This search looks for the biaxial strain in the (110) plane that brings the mean nearest-neighbour distance of CoCu2 (I4/mmm) to 2.499 Å, to within 0.001 Å, using MACE-MPA-0 calculations in MACE. Runs are available only at the following settings: -1, 0, +1 and +2 %.

The initial run is made at 0 % and gives 2.504 Å.

Too high, but a single run cannot show which way to move. The second run, at −1 %, yields 2.509 Å.

The linear estimate from the last two runs is about +1.0 %. The run at +1 %, the closest available setting, gives 2.499 Å.

This is within the tolerance of the target, and the search ends after three runs.